# Crystals of space group P4/mmm: screening for a given Young's modulus

Which of these 9 crystals of space group P4/mmm has a Young's modulus of 25.53 GPa, within 5.00 GPa? I calculated the Young's modulus with PET-MAD-S 1.6 in UPET, one candidate at a time.

The volume per atom of each candidate is already known from earlier calculations, and I list it in the table below.

```
candidate   volume per atom (Å³)
SrCaPCl                    27.20
SrAlS2F                    17.67
InPt6Sb                    16.43
Cd3PtTeSe3                 22.79
TiRu2W                     14.61
LiPb                       22.27
Pt5Rh                      15.13
Cs2AuPCl6                  27.80
AlTlBi2                    28.48
```

Among crystals of space group P4/mmm, a larger volume per atom has mostly gone with a lower Young's modulus in earlier results, so I let that guide which candidate to try. I started with SrAlS2F, which gives 152.20 GPa. To bring the value down I chose SrCaPCl, with a larger volume per atom (27.20 Å³). It gives 78.83 GPa. Too high. I moved to AlTlBi2, whose volume per atom is larger at 28.48 Å³, and got 22.96 GPa. That is close enough to 25.53 GPa, so the search ends with this crystal.